## Choosing the share of Si replaced by Ge that gives WSi2 (I4/mmm) a wanted density of states near the Fermi level

This search concerns WSi2 (I4/mmm) and its density of states near the Fermi level. The target is 0.154 states/eV per atom, with a tolerance of 0.008 states/eV per atom. The setting to vary is the share of Si replaced by Ge, and the runs use AM05 in Quantum ESPRESSO. Before these calculations, the structures were relaxed with another method. That method was r2SCAN. The available settings are limited to 0, 25, 50, 75 and 100 %.

We begin with a run at 50 %. This gives 0.194 states/eV per atom.
This value is too high. One run does not show which way to go. A second run is therefore made at 25 %. It gives 0.159 states/eV per atom.
The result lies within the tolerance. The search took two runs in total.